For KFe2As2 (I4/mmm), the question was which strain along [110] under uniaxial stress would bring the mean nearest-neighbour distance to 2.5395 Å, within 0.0005 Å. Runs with MACE-MPA-0 in MACE 0.3.16 were made to settle it. Calculations were limited to the settings -4.5, -3, -1.5 and 0 %.

At 0 %, the first calculation gave 2.5505 Å. At this stage the value was too high. It is known that stretching a crystal usually moves its atoms apart. The search therefore continued with -3 %, and the result was 2.5425 Å. The linear estimate from the last two runs was about -4.1 %. The closest setting available was -4.5 %, and it gave 2.5398 Å. The value was within the tolerance of the target, which ended the search.

For reference, the runs were tabulated as follows, in the sequence in which they were performed.

| strain (%) | mean nearest-neighbour distance (Å) |
|---|---|
| 0 | 2.5505 |
| -3 | 2.5425 |
| -4.5 | 2.5398 |